We want the band gap of SiC (P6_3mc) to be 1.68 eV, within 0.02 eV. The question is which shear strain between [1-100] and [11-20] gives this. Calculations with PBEsol in VASP 6.6.1 answer it. The allowed settings are 0, +1.5, +3 and +4.5 %. We cannot run a calculation at any other setting.

The first setting is 0 %. The value there is 2.11 eV. The first run used a setting at one end of the range, and its value is too high. Only settings on one side remain. The next run uses +3 %. It gives 1.86 eV. Draw a straight line through the last two results. It meets the target near +5.2 %. We run at +4.5 %, the closest setting. The result is 1.67 eV. The target of 1.68 eV is reached within the tolerance. The search ends after three runs.